Problem: find the biaxial strain in the (110) plane at which the density of Cu (fcc) reaches 8.768 g/cm³ within 0.030 g/cm³. The density is calculated with EAM in LAMMPS 22 Jul 2025. The set of permitted settings is restricted to -3, -1.5, 0, +1.5 and +3 %.

The first run, at -1.5 %, gives 8.918 g/cm³. Present result: too high. Relevant relation: stretching a crystal usually lowers its density. Next setting: +1.5 %. Result at +1.5 %: 8.609 g/cm³. The linear estimate based on the last two runs is 0.0 %. At 0 %, the nearest setting available, the result is 8.762 g/cm³. The deviation from 8.768 g/cm³ is within the tolerance. The search is complete after three runs.

A complete record of the runs, in the order carried out, is given below.

\begin{tabular}{lr}
\hline
strain (\%) & density (g/cm³) \\
\hline
-1.5 & 8.918 \\
1.5 & 8.609 \\
0 & 8.762 \\
\hline
\end{tabular}